Here 10 crystals of space group P-3m1 are searched for a maximum zone-centre phonon frequency without LO shift of 704 cm⁻¹, within 20 cm⁻¹. PET-OMAD-S runs in UPET take them one after another. Candidates and their mean nearest-neighbour distance, from earlier calculations:

| candidate | mean nearest-neighbour distance (Å) |
|---|---|
| CdPb2SeS2 | 2.8593 |
| ZrHf2C2N | 2.2740 |
| HfNbAlC | 2.3720 |
| Ti2TaC2N | 2.1437 |
| Si3C | 2.0189 |
| Ba2NiPtSe6 | 2.6191 |
| HfMoC2 | 2.2429 |
| Zr2TaC2N | 2.2635 |
| Hf2TaC2N | 2.2466 |
| CaMg2N2 | 2.2107 |

In earlier results on crystals of space group P-3m1, mean nearest-neighbour distances and maximum zone-centre phonon frequencies without LO shift mostly move in opposite directions: a larger mean nearest-neighbour distance, a lower maximum zone-centre phonon frequency without LO shift. That guides the choice.

First up: Ba2NiPtSe6. Result: 241 cm⁻¹.

The last result is below the target, so the search moves to a smaller mean nearest-neighbour distance. Si3C, with 2.0189 Å, gives 731 cm⁻¹.

The last two points suggest, on a straight line, a mean nearest-neighbour distance of about 2.0520 Å. With 2.1437 Å, Ti2TaC2N is the closest remaining choice, giving 698 cm⁻¹.

Done in three runs: this crystal is the one that was looked for.